A search among crystals of space group Cm for a chosen formation energy

The task is to find, among 11 crystals of space group Cm, one with a formation energy of −0.5349 eV/atom, within 0.0600 eV/atom. Candidates are calculated one after another with MACE-MPA-0 in MACE 0.3.16.

For each candidate, the volume per atom is available from earlier calculations:

\begin{tabular}{lr}
\hline
candidate & volume per atom (Å³) \\
\hline
Al2GaAsP2 & 21.58 \\
AlIn2BSbAs3 & 25.36 \\
AlIn2Sb2As & 31.71 \\
Ba4Cu2S3O3 & 22.71 \\
AlGaIn3P5 & 24.21 \\
GaInAs2 & 26.82 \\
ZrNb2WN4 & 11.13 \\
Cd2Bi2S4IBr & 27.54 \\
AlIn5As6 & 28.52 \\
Hg2SeS & 29.06 \\
Ca5CdO6 & 16.62 \\
\hline
\end{tabular}

Among crystals of space group Cm, a larger volume per atom has mostly gone with a higher formation energy in earlier results. This guides which candidate to try next.

We start with AlIn2BSbAs3, which gives 0.0609 eV/atom.

The result lies above the target, so we pick Al2GaAsP2, whose volume per atom of 21.58 Å³ is smaller. Its result is −0.5196 eV/atom.

This crystal meets the target within the tolerance, and no further candidates need to be checked.